Which of 11 crystals of space group Cmcm that contain oxygen reaches a band gap of 2.44 eV? A deviation of up to 0.20 eV is accepted. The candidates are calculated one after the other, using mBJ in VASP. Each crystal structure was first relaxed with r2SCAN. The present values were calculated afterwards. The table lists the known mean atomic mass of each candidate.

```
candidate  mean atomic mass (u)
Ca3Sn2O7                  39.14
Sn2Pb3O7                  80.92
BaSrZr2O6                 50.34
CaSeO4                    30.51
CaSO4                     22.69
SrSnO3                    50.87
SrZrO3                    45.37
Al2SiO5                   20.26
WO3                       57.96
Sr3Sn2O7                  51.02
Ga2O3                     37.49
```

The choice of candidates relies on earlier results for crystals of space group Cmcm that contain oxygen. There, the band gap mostly falls as the mean atomic mass rises. Those with a higher mean atomic mass mostly have a smaller band gap.

The first calculation is for Ca3Sn2O7. The result is 4.02 eV. The value lies above the target. So the next candidate should have a higher mean atomic mass. Sr3Sn2O7 is chosen, at 51.02 u. Its result is 3.77 eV. The last result is too high. A crystal with a higher mean atomic mass is next. This is WO3, with a mean atomic mass of 57.96 u. It gives 2.45 eV. This is the crystal looked for. The search concludes.